We search for the strain along [001] under uniaxial stress that brings the mean nearest-neighbour distance of Zr3HfO8 (Pmm2) to 2.059 Å ± 0.001 Å, using PBEsol in VASP. No settings other than 0, +1, +2 and +3 % can be run.

Starting from 0 % gives 2.070 Å.

Since the first run, at the extreme setting, came out too high, the search can only move in one direction. +2 % comes next and gives 2.062 Å.

A straight line through the last two results puts the target near +2.7 %. We run the nearest available setting, +3 %, and get 2.058 Å.

With the result this close to 2.059 Å, within the tolerance, no further runs are needed. The search took three runs.